Which of 11 crystals with the Heusler structure that contain palladium has a minimum optical phonon frequency of 80 cm⁻¹, within 3 cm⁻¹? We calculate the minimum optical phonon frequency for one candidate at a time with PBEsol in VASP.

Each candidate's volume per atom, taken from earlier calculations:

| candidate | volume per atom (Å³) |
|---|---|
| HfGaPd2 | 15.9 |
| LiPd2Bi | 16.8 |
| CuPd2Ge | 13.7 |
| Cu2PdSn | 14.5 |
| LiAl2Pd | 13.8 |
| TiPd2Sn | 16.2 |
| LiGaPd2 | 13.3 |
| ScPd2Sn | 17.1 |
| LiPd2Ge | 13.4 |
| HfAlPd2 | 16.0 |
| HfInPd2 | 17.2 |

Earlier results for crystals with the Heusler structure that contain palladium link the two properties: a larger volume per atom usually means a lower minimum optical phonon frequency. We use this to choose. The first calculation, for CuPd2Ge, gives a minimum optical phonon frequency of 132 cm⁻¹. The result exceeds the target, so a larger volume per atom is needed. HfGaPd2 has 15.9 Å³ and gives 87 cm⁻¹. The last two results, joined by a straight line, point to a volume per atom of about 16.2 Å³. Nearest among the remaining crystals is TiPd2Sn, with 16.2 Å³. Its result is 89 cm⁻¹. The rule of thumb failed for TiPd2Sn. Its result is further from the target, so volume per atom is not the whole story. The search continues. We need to come down, so we choose ScPd2Sn, whose volume per atom is larger, at 17.1 Å³. This gives 79 cm⁻¹. This crystal fits. No further candidate is needed.